The search asks which of 10 crystals of space group Imm2 has a band gap of 1.919 eV, within 0.080 eV. The band gap is calculated with PBE in VASP, one candidate at a time. The calculations start from crystal structures that had previously been relaxed with LDA. The table below gives the mean atomic mass of each candidate, which was already known before the search began.

| candidate | mean atomic mass (u) |
|---|---|
| Ti3GeO8 | 29 |
| BaSrRu2O6 | 52 |
| Si4GeC | 33 |
| TiGe3O8 | 33 |
| Li2Bi2Se3S | 88 |
| Sc2GeTeS3 | 55 |
| Ga2S3 | 47 |
| ZnHg4Te5 | 151 |
| NbMoAs2 | 85 |
| Si3Ge3N8 | 30 |

Among crystals of space group Imm2, earlier results indicate that a higher mean atomic mass mostly goes with a smaller band gap, so the search was steered by the mean atomic mass of each candidate. Calculating ZnHg4Te5 first yields a band gap of 0.000 eV. Being below the target, this calls for a lower mean atomic mass. The next candidate is therefore Li2Bi2Se3S, whose mean atomic mass of 88 u leads to 0.500 eV. The result is too low. A crystal with a lower mean atomic mass is chosen next, namely TiGe3O8, with 33 u, and the calculation gives 1.866 eV. That result matches the target of 1.919 eV, so this crystal is the one that was sought.